The biaxial strain in the (010) plane is sought at which the volume per atom of Ta2O5 (C2/m) comes to 17.88 Å³, to within 0.02 Å³. Runs use HSE06 with VASP 6.6.1. Calculations are available only at -2.25, -1.5, -0.75 and 0 %.

At 0 %, the starting point, the result is 18.05 Å³. The value so far is too high. Since stretching a crystal usually gives it more volume, the next run uses −1.5 %, which gives 17.73 Å³.

By linear estimate from the last two runs, the target lies near −0.80 %. The run at −0.75 %, the closest setting available, gives 17.88 Å³. With this run the target of 17.88 Å³ is reached within the tolerance, after three runs in all.